Selection of a crystal with a given ionisation energy from films that contain zinc

Using CP2K 2026.2 and PBE+D4, the ionisation energy is calculated for candidates from a set of 10 films that contain zinc, one at a time, until a value within 0.1 eV of 6.3 eV is found. The geometries are those obtained from an earlier relaxation with PBEsol.

The band gap of each candidate, known from earlier calculations, is listed below.

| candidate | crystal structure | film | band gap (eV) |
|---|---|---|---|
| MgZn2Te2Se(100) | Imm2 | 6.4 Å | 1.73 |
| Zn3SeS2(100) | Imm2 | 5.8 Å | 2.27 |
| ZnTe(10-10) | wurtzite | 11.1 Å | 1.74 |
| CdZnS2(11-20) | P3m1 | 3.9 Å | 2.76 |
| Zn2HgSeS2(100) | Imm2 | 5.9 Å | 1.68 |
| ZnO(10-10) | wurtzite | 11.2 Å | 0.96 |
| ZnS(10-10) | P6_3mc | 4.4 Å | 0.77 |
| Zn2SeS(11-20) | P3m1 | 5.8 Å | 2.60 |
| MgZnSe2(11-20) | P3m1 | 6.1 Å | 2.51 |
| ZnCdTe2(110) | I-42d | 8.9 Å | 1.72 |

Selection rule, valid for films that contain zinc: a larger band gap mostly indicates a higher ionisation energy, according to earlier results. Run 1, ZnS(10-10): 4.9 eV. Since the value falls short of the target, the search moves to a larger band gap. Zn2SeS(11-20), at 2.60 eV, gives 6.1 eV. To raise the result, CdZnS2(11-20) is chosen, whose band gap is larger (2.76 eV). Its value is 6.3 eV. The value lies within the tolerance around the target of 6.3 eV, so this crystal is the one sought.